Calculations with SIESTA, using PBEsol, are employed to determine the thickness of a film with (10-10) faces at which the mean nearest-neighbour distance of AlP (wurtzite) equals 2.322 Å to within 0.002 Å. Calculations are, however, available only at 6.7, 10.1, 13.5 and 16.8 Å, so the answer must be drawn from these settings alone.

A first calculation at 16.8 Å produces 2.354 Å. At the extreme setting tried first, the value came out too high. This leaves only the settings on one side of it, and of these 13.5 Å is the next to be tried, yielding 2.348 Å.

The last step went in the right direction but not far enough, so the next run is at 6.7 Å, further on. It gives 2.322 Å. The result lies within the tolerance, so no further runs are needed.

The runs described above are listed in the table below, in the order in which they were carried out.

\begin{tabular}{lr}
\hline
thickness (Å) & mean nearest-neighbour distance (Å) \\
\hline
16.8 & 2.354 \\
13.5 & 2.348 \\
6.7 & 2.322 \\
\hline
\end{tabular}